### The biaxial strain in the (0001) plane at which Ti5C2N3 (R-3m) reaches a target density

We determine the biaxial strain in the (0001) plane at which Ti5C2N3 (R-3m) has a density of 5.694 g/cm³. The tolerance is 0.010 g/cm³. Calculations use LDA as implemented in CP2K 2026.2. Calculations are available only at -3, -2, -1 and 0 %.

We start at 0 %. This gives 5.452 g/cm³. The result to date is too low. The next step follows from the fact that stretching a crystal usually lowers its density. Setting -1 % gives 5.529 g/cm³. A linear estimate from the last two runs points to about -3.1 %. We run the closest available setting, -3 %. This yields 5.688 g/cm³. The result 5.688 g/cm³ at -3 % lies within the tolerance. The search ends after three runs.